## Finding a crystal with a set minimum direct gap among crystals that contain aluminium

Target: a minimum direct gap of 0.66 eV, within 0.10 eV. Candidates: 13 crystals that contain aluminium. Each is calculated in turn with PBEsol in GPAW 26.7.0.

Earlier calculations give the volume per atom for every candidate. The table lists them.

```
candidate    structure  volume per atom (Å³)
AlInO3              Cc                 15.05
AlInAsP         Pmn2_1                 23.91
Al5GaAs6          Pmm2                 22.98
YAlO3         P6_3/mmc                 11.68
MgHfAl2O6       P4/mmm                  9.55
ScAl2GaO6        P-3m1                 10.04
YAlO3           I4/mcm                 10.03
Al4Sb2AsP        I-42m                 25.19
KAlF4            I-4m2                 15.41
MgZnAl4O8        F-43m                  9.56
Al2GaIn2Sb5         Cm                 30.92
AlSbP2              Cm                 23.21
Al2In2AsP3        Amm2                 23.35
```

Earlier results cover crystals that contain aluminium. Within this group, the minimum direct gap is mostly smaller when the volume per atom is larger. This trend guides the next choice.

YAlO3 (P6_3/mmc) is calculated first. It gives 3.90 eV. Too high. The next pick is Al4Sb2AsP, whose volume per atom is larger, at 25.19 Å³. It gives 0.62 eV. This crystal matches the target of 0.66 eV. The search is complete after two runs.